### Selecting a candidate by volume per atom from crystals of space group P6/mmm

This memo reports a search among 12 crystals of space group P6/mmm for one with a volume per atom of 11.69 Å³, to within 0.90 Å³. Candidates are calculated one after another with PBE using the unnamed plane-wave code. For guidance, the table gives the already known mean atomic mass of every candidate.

| candidate | mean atomic mass (u) |
|---|---|
| CdS5 | 45 |
| InB2As3 | 60 |
| Mg2O | 22 |
| NaHf2 | 127 |
| Cd3Si | 91 |
| K2F | 32 |
| SrC8 | 20 |
| HfIrC2 | 99 |
| CrB5 | 18 |
| LiH5 | 2 |
| Y | 89 |
| SnP5 | 46 |

For crystals of space group P6/mmm, earlier results link a higher mean atomic mass to a larger volume per atom in most cases. The choice of candidates follows that trend.

Run 1: InB2As3, with 16.62 Å³.

Next, CdS5, picked for its lower mean atomic mass of 45 u because the last value was too high. It returns 24.79 Å³.

Contrary to the trend, CdS5 moves the result away from the target. The search proceeds with mean atomic mass as a rough guide only. With the result too high, the search moves to LiH5, whose mean atomic mass is 2 u, a lower value. It yields 11.30 Å³.

Target of 11.69 Å³ met. This crystal is the one the search was after.